Shear strain between [001] and [110] needed for a chosen minimum direct gap in ZnTe (zinc blende)

At which shear strain between [001] and [110] does the minimum direct gap of ZnTe (zinc blende) reach 0.829 eV, within 0.010 eV? Calculations with PBEsol in CP2K are used to find out. Runs can be done only at 0, +2.25, +4.5 and +6.75 %, and at no other settings.

At 0 %, the first result is 1.062 eV. Run one used an extreme setting, and its value was too high. That leaves settings on one side only, and +4.5 % comes next, giving 0.911 eV. A linear estimate from the last two runs points to about +6.9 %. The closest setting we can use is +6.75 %, and it gives 0.824 eV. This is close enough to 0.829 eV, and the search ends.